The search covers 8 crystals that contain lead. The target is a formation energy of −1.572 eV/atom with a tolerance of 0.100 eV/atom, and each candidate is calculated singly with PBEsol in the unnamed plane-wave code. For each candidate, earlier calculations provide the volume per atom. They are summarised below.

| candidate | structure | volume per atom (Å³) |
|---|---|---|
| TiNbPb2O6 | P4/mmm | 12.637 |
| TiPbTeO2 | I4mm | 17.245 |
| Pb8Te4Se3S | R-3m | 30.419 |
| BaNb2Al2Pb3O12 | I4mm | 12.275 |
| AgPbAs | P4_2/mmc | 27.374 |
| TaPb2BiO6 | Pmm2 | 16.700 |
| GePb4C3 | P-4m2 | 21.468 |
| Li2WPbO6 | P4/m | 11.966 |

In crystals that contain lead, the formation energy has mostly increased with the volume per atom in earlier results. The search relies on this tendency when choosing candidates.

For the first candidate, AgPbAs, the formation energy is 0.224 eV/atom. Too high a value calls for a smaller volume per atom. The candidate TiPbTeO2, with 17.245 Å³, is calculated next and gives −1.584 eV/atom. This crystal is therefore the one sought, and the search ends.